# Search among crystals that contain lutetium for a target formation energy

Candidates: 10 crystals that contain lutetium. Wanted: a formation energy of -2.380 eV/atom, allowing 0.080 eV/atom. Each is calculated in turn with PBE+D3(BJ) in VASP 6.6.1.

The candidates and their mean nearest-neighbour distances, known from earlier runs:

\begin{tabular}{lr}
\hline
candidate & mean nearest-neighbour distance (Å) \\
\hline
LuScBr2O2 (P4mm) & 2.4306 \\
LuS (zinc blende) & 2.5567 \\
LuAgPF (R3m) & 2.4325 \\
LuNbSe4 (P-6m2) & 2.6953 \\
LuIn2Bi2As (P-6m2) & 2.7760 \\
LuAgTeSe (R3m) & 2.8644 \\
LuS (NiAs type) & 2.6918 \\
LuYCl6 (C2) & 2.5893 \\
LuTaSe2S2 (Pm) & 2.5231 \\
LuAlO3 (P3m1) & 1.9337 \\
\hline
\end{tabular}

In earlier results for crystals that contain lutetium, a higher formation energy was mostly found together with a larger mean nearest-neighbour distance. This steers the choice.

The first crystal calculated is LuS (NiAs type), giving -1.969 eV/atom.

Result above target. Next candidate LuYCl6, whose mean nearest-neighbour distance of 2.5893 Å is smaller. It gives -2.409 eV/atom.

This is the crystal sought (target -2.380 eV/atom). Search stopped after two runs.